For PbSbAsO6 (P-31c), find the biaxial strain in the (0001) plane that gives a strain normal to the plane of 2.092 %, within 0.200 %. Method MACE-MPA-0, program MACE. Runs are possible only at -2.4, -1.2, +1.2 and +2.4 %.

Beginning at -1.2 %: 1.032 %.

The value is too low. Since a crystal that is stretched in a plane usually gets thinner across it, the next setting is -2.4 %, which gives 2.064 %.

That meets the target of 2.092 % within tolerance after two runs. Search complete.